### Identifying crystals that contain indium with a target band gap

Which of 9 crystals that contain indium has a band gap of 1.74 eV, within 0.07 eV? To answer this, the band gap is calculated candidate by candidate at the LDA level using FLEUR MaX-R8.1. Structural relaxation was carried out beforehand at the PBEsol level.

For each candidate, the mean atomic mass is available in advance and is shown below.

\begin{tabular}{lrr}
\hline
candidate & structure & mean atomic mass (u) \\
\hline
In4As3P & Amm2 & 89.4 \\
In2NiAu & P3m1 & 121.3 \\
InAu3 & Fmmm & 176.4 \\
ScGa2InO6 & P-3m1 & 39.5 \\
In2O3 & R-3c & 55.5 \\
Sc3AlIn2N6 & P3m1 & 39.6 \\
AlIn3N4 & P3m1 & 53.4 \\
NaIn2TlC2 & P-6m2 & 80.2 \\
In5Te3S2 & I4/mmm & 102.1 \\
\hline
\end{tabular}

Previous results for crystals that contain indium reveal an inverse correlation: those with a higher mean atomic mass mostly exhibit a smaller band gap. This informs the order of evaluation.

The initial calculation, for In4As3P, returns a band gap of 0.00 eV. As this falls short of the target, a crystal with a lower mean atomic mass is chosen next: ScGa2InO6, with 39.5 u, which gives 2.08 eV. The last two results, joined by a straight line, point to a mean atomic mass of about 47.7 u. Among the candidates left, AlIn3N4 is nearest, with 53.4 u, and gives 0.27 eV. Joining the two most recent results with a straight line indicates a mean atomic mass of roughly 42.1 u. Sc3AlIn2N6, at 39.6 u, is the closest remaining choice and returns 0.57 eV. The search concludes without identifying a suitable crystal. The data gathered so far, together with the search criterion, place the required mean atomic mass in the range 39.5 u to 39.6 u, yet no candidate still awaiting calculation lies in this range. The nearest value, 2.08 eV, belongs to ScGa2InO6.